Question: at which pressure does the volume per atom of Na2SeO (P-6m2) reach 18.244 Å³, within 0.200 Å³? Calculations with PBE in VASP answer it. Runs are possible only at 0, 2.5, 5 and 10 GPa.

First run at 10 GPa: 15.751 Å³. The current result is too low. This points to 5 GPa, because pressure lowers the volume per atom, and the run at 5 GPa gives 17.200 Å³. The linear estimate from the last two runs is about 1.4 GPa, so the next run is at 2.5 GPa, the nearest setting: 18.254 Å³. This is within tolerance of the target, so the search ends.